The goal is a band gap of 1.996 eV, to within 0.090 eV, among 11 sheets that contain aluminium. Candidates are calculated one after another with PBEsol in GPAW 26.7.0.

Earlier calculations give the following mean nearest-neighbour distances for the candidates.

```
candidate	mean nearest-neighbour distance (Å)
TaAlTe2Se2	2.6099
AlGa2Sb3Te9	2.8418
Al8Te2Se5S	2.4533
AlGa2Sb3Se9	2.6365
AlGa5Se5S	2.4137
Al4PN3	1.8713
AlGa2Sb3S9	2.5056
Al3GaTe2Se2	2.5325
VAlTe2Se2	2.5441
Al3BN4	1.6205
Al5InTeSe3S2	2.4256
```

Earlier results for sheets that contain aluminium show that those with a larger mean nearest-neighbour distance mostly have a smaller band gap. This guides the choice of candidates.

The first candidate is AlGa5Se5S, with a band gap of 2.251 eV. The result is above the target. We move to a larger mean nearest-neighbour distance and take AlGa2Sb3S9 (2.5056 Å), which gives 0.866 eV. A straight line through the last two results gives a target mean nearest-neighbour distance of about 2.4306 Å. Al5InTeSe3S2, at 2.4256 Å, is the closest one left and yields 1.593 eV. The search for the target of 1.996 eV ends without a result. Based on the results and the guiding rule, the mean nearest-neighbour distance should be between 2.4137 Å and 2.4256 Å. None of the untried candidates has a value there. The best result was 2.251 eV, for AlGa5Se5S.